The task: find the isotropic strain at which KZnF3 (cubic perovskite) has a band gap of 3.48 eV, within 0.01 eV. We calculate with PBE in the unnamed plane-wave code. We restrict the search to 0, +0.6, +1.2, +1.8, +2.4 and +3 %, since these are the only settings at which a run is possible.

At 0 %, our first run yields 3.71 eV.

Our first choice is the setting at one end of the range, and the result is too high. Only one side is left to search. We continue with +1.2 %, which gives 3.62 eV.

A linear estimate from the last two runs points to about +3.07 %. We run at +3 %, the closest setting we have, and get 3.48 eV.

We are now within the tolerance, so no further run is needed. The search takes three runs in total.

The table below lists every run described above, in the order in which we made them.

| strain (%) | band gap (eV) |
|---|---|
| 0 | 3.71 |
| 1.2 | 3.62 |
| 3 | 3.48 |